The question is which of 13 crystals that contain gallium has a refractive index at 193 nm within 0.05 of 2.02. Calculations with r2SCAN in VASP are made for one candidate after another.

The table below lists the band gap for each candidate. The values come from earlier calculations.

```
candidate         structure  band gap (eV)
VGaNi2              Heusler            0.0
Ga2TeS2              I4_1md            2.5
VMnGaNi               F-43m            0.0
Ga2Mo3               P4/mbm            0.0
Al3Ga5C6                 Pm            0.9
GaCd2AgO4              Aem2            0.0
Ga2InAgS4              I4/m            0.4
ScGa3N4               P-43m            2.8
GdGaO3     cubic perovskite            2.8
GaInS3                   Cc            1.8
GaBSbAs                Pmm2            0.0
LaGaO3     cubic perovskite            3.9
Ga8AgAu                C222            0.0
```

Among crystals that contain gallium, a larger band gap mostly goes with a higher refractive index at 193 nm, as earlier results show. The search uses this to choose the next candidate.

1. The search starts with ScGa3N4, which gives 2.72.
2. The result is above the target. The next candidate, Al3Ga5C6, has a smaller band gap of 0.9 eV and gives 2.45.
3. Since the result lies above the target, a crystal with a smaller band gap is taken next: VGaNi2, at 0.0 eV, which gives 1.68.
4. A straight line through the last two results puts the target at a band gap of about 0.4 eV. Of the crystals left, Ga2InAgS4 comes nearest (0.4 eV) and gives 2.02.

The target was 2.02, and this result lies within the tolerance. This crystal is therefore the one that was sought.